In this exercise we search among 15 crystals with the spinel structure for one whose Debye temperature is 219 K within 10 K. Each candidate is calculated in turn with PBE in VASP.

From earlier calculations we have the volume per atom for each candidate. These values are shown below.

```
candidate,volume per atom (Å³)
In2CdO4,14.51
Mg2ZrO4,11.78
CdAl2O4,10.88
In2CdSe4,27.70
Sc2CdO4,13.41
Cd2SnO4,14.50
Al2CdTe4,30.08
Y2CdSe4,29.35
ZnAl2Se4,21.84
Cr2CdSe4,22.91
Lu2ZnS4,22.74
Zn2SnO4,12.04
Ga2CdO4,11.98
ZnIn2O4,13.25
Lu2CdS4,24.51
```

For crystals with the spinel structure, earlier results indicate that volume per atom and Debye temperature mostly run against each other. A larger volume per atom tends to mean a smaller value of Debye temperature, and we let this steer the search. First we calculate In2CdSe4 and obtain a Debye temperature of 188 K. We are below the target and therefore move to a smaller volume per atom. For Cr2CdSe4, at 22.91 Å³, we find 251 K. A straight line through the last two results puts the target at a volume per atom of about 25.34 Å³. Of the candidates left, Lu2CdS4 comes nearest with 24.51 Å³, and it gives 239 K. Having completed three runs, we can state the outcome of the exercise. The rule of the search, read against the results obtained, requires a volume per atom between 24.51 Å³ and 27.70 Å³ if the crystal is to reach 219 K. Since none of the remaining candidates has a volume per atom in that range, the search stops here without a match, the nearest result being 239 K for Lu2CdS4.